Films that contain indium screened by surface energy

The question is which of 12 films that contain indium reaches a surface energy of 1.3 J/m² to within 0.1 J/m². Candidates are calculated one after another with r2SCAN in VASP. The table below lists the mean nearest-neighbour distance of each candidate, taken from earlier calculations.

```
candidate          crystal structure    film  mean nearest-neighbour distance (Å)
Sc4InN5(010)                    Immm   4.5 Å                               2.1695
InSb(11-20)                 wurtzite   4.7 Å                               2.7884
ScInO3(0001)                     R-3  14.3 Å                               2.0688
In3SbAsP(010)                     Cm   6.5 Å                               2.6120
In3AsP2(11-20)                  P3m1   6.3 Å                               2.5515
Sc3In2N5(010)                   Immm   4.5 Å                               2.1934
LiInSe2(010)                  Pna2_1   4.2 Å                               2.4836
Ga2InAs3(010)                   Imm2  12.5 Å                               2.4707
Al2InSb2As(010)                   Cm   6.6 Å                               2.5564
ScInN2(110)                   P4/mmm   9.1 Å                               2.2321
YScInN3(100)                    C2/m   9.8 Å                               2.1593
Al2GaInTe3Se(010)               Immm   8.8 Å                               2.8411
```

Among films that contain indium, earlier calculations indicate that a larger mean nearest-neighbour distance usually goes with a lower surface energy, and the search is guided accordingly. The search starts with InSb(11-20), which gives 0.4 J/m². Below target. Next: Ga2InAs3(010), smaller mean nearest-neighbour distance (2.4707 Å). Result: 0.7 J/m². Since the value lies below the target, Sc3In2N5(010) is chosen for its smaller mean nearest-neighbour distance of 2.1934 Å. Its result is 1.1 J/m². The result falls short of the target. The next candidate therefore has a smaller mean nearest-neighbour distance: ScInO3(0001) (2.0688 Å), which gives 1.4 J/m². The result matches the target of 1.3 J/m², so this crystal is the one looked for, found after four runs.